Identifying, among crystals that contain tungsten, a crystal with a specified shear modulus

The search covers 8 crystals that contain tungsten, of which one with a shear modulus of 238.81 GPa, to within 4.00 GPa, is required. Each candidate is calculated individually with LDA in Quantum ESPRESSO.

The formation energy of each candidate is known from earlier calculations and is listed below.

| candidate | structure | formation energy (eV/atom) |
|---|---|---|
| CrWMo2N4 | P-3m1 | -0.7922 |
| RuWSi | half-Heusler | -0.1716 |
| WMoN2 | Pmm2 | -0.6452 |
| WN | WC type | -0.5104 |
| Ti2PtW | P4/mmm | -0.5765 |
| WP | WC type | -0.5150 |
| Ta2PtW | P4/mmm | -0.2868 |
| PtWMo2 | P4/mmm | -0.0966 |

The choice is guided by a trend in earlier results for crystals that contain tungsten: those with a higher formation energy mostly show a lower shear modulus.

The search begins with Ta2PtW, whose shear modulus is calculated to be 88.25 GPa.

The result lies below the target. A candidate with a lower formation energy is therefore selected, namely CrWMo2N4, at -0.7922 eV/atom, and its calculation yields 240.86 GPa.

This crystal is therefore the one sought, and the search ends.